The minimum direct gap of In8TeSe6S (R3m) should come to 0.67 eV, within 0.03 eV. Calculations in VASP 6.6.1 with PBE+D3 show at which biaxial strain in the (0001) plane this happens. The crystal structures come from an earlier relaxation with PBE+D3(BJ). Runs are possible only at -3, -2, -1 and 0 %.

The first run, at 0 %, gives 0.33 eV. The opening run takes an extreme setting. Its value comes out too low, so only the settings on one side stay in play. Next is −2 %, which gives 0.68 eV. The result is close enough to the target of 0.67 eV. The search stops here. Interpolation between the runs gives about −1.94 % for exactly 0.67 eV.